The biaxial strain in the (100) plane at which the mean nearest-neighbour distance of MgZnO2 (P4/mmm) reaches 2.115 Å, within 0.002 Å, was determined from revPBE+D3(BJ) calculations performed with CP2K. Only the settings -2.25, -1.5, -0.75 and 0 % could be sampled in the calculations.

The first calculation, performed at -1.5 %, yielded 2.100 Å.

The value obtained so far was too low. Since stretching a crystal usually moves its atoms apart, the search moved to 0 %, which gave 2.131 Å.

Linear estimation from the last two runs gives approximately -0.77 %. The calculation was therefore performed at -0.75 %, the nearest setting available, and gave 2.116 Å.

With this value, the target is reproduced within the tolerance, and the search was terminated.